Among 13 films that contain sulfur, which one has an ionisation energy of 5.48 eV, within 0.06 eV? HSE06@PBE calculations in GPAW are run for one candidate at a time. Relaxation of the structures was done earlier, with PBEsol. From earlier calculations, the candidates have the following values of band gap.

```
candidate         crystal structure                     film  band gap (eV)
Be3Te2S(110)                      –   12 Å, S at the surface           2.29
Hg3SeS2(110)                      –  12 Å, Se at the surface           1.03
Zn2CdHgS4(11-20)               P3m1                    5.9 Å           3.02
ZnCd2SeS2(100)                 Imm2                    8.1 Å           2.73
Al6SeC3S2(10-10)                  –  10 Å, Al at the surface           2.42
ZnCdHgS3(11-20)                P3m1                    8.0 Å           2.43
InBiS3(010)                  P2_1/m                    3.9 Å           3.00
MgZnS2(11-20)                   R3m                    7.8 Å           3.99
Na3PS4(001)                       –   14 Å, S at the surface           3.56
Ge2TeS(11-20)                   R3m                    4.0 Å           1.45
LiGaSeS(100)                 Pmn2_1                    7.8 Å           3.12
Na3PSeS3(001)                     –  14 Å, Se at the surface           3.23
BaZrS3(100)                    Pnma                    3.5 Å           1.90
```

Trend for films that contain sulfur: larger band gap, mostly higher ionisation energy. Used to guide the search.

The first candidate is MgZnS2(11-20). Its ionisation energy is 7.04 eV. Too high, so the search moves to a smaller band gap. BaZrS3(100) has 1.90 eV and gives 5.37 eV. A straight line through the last two points meets the target near a band gap of 2.04 eV. Among those left, Be3Te2S(110) is nearest with 2.29 eV. Its result is 5.46 eV. This crystal meets the target. Done.